Calculations with PBE in GPAW are made one candidate at a time, to find which of 8 crystals of four elements has a minimum direct gap of 3.652 eV, within 0.200 eV. Known values of mean atomic mass for all candidates are collected below.

| candidate | mean atomic mass (u) |
|---|---|
| SrHgTeO (Cmcm) | 108.0 |
| Sr7CaHf8O24 (Pm-3m) | 61.6 |
| SbAsTe2S (C2/m) | 96.8 |
| TiSi2CO8 (C2) | 20.3 |
| CsPH2O4 (P2_1) | 28.7 |
| GeSnSb4Te8 (P1) | 121.4 |
| ZrHfSi8C10 (Cm) | 30.7 |
| Ag2P2Te3S3 (Cm) | 75.7 |

Among crystals of four elements, a higher mean atomic mass has mostly gone together with a smaller minimum direct gap in earlier results, and that pattern guides the search.

The search starts with TiSi2CO8, which gives 4.023 eV. Too high, then. Next is CsPH2O4, whose mean atomic mass of 28.7 u is higher, and it yields 5.158 eV. Against expectation, CsPH2O4 lands further from the target. Clearly mean atomic mass alone does not decide the outcome, and the search continues. Since the value is above the target, Sr7CaHf8O24 follows, its mean atomic mass of 61.6 u being higher. It returns 3.745 eV. This crystal fits, and the search ends here.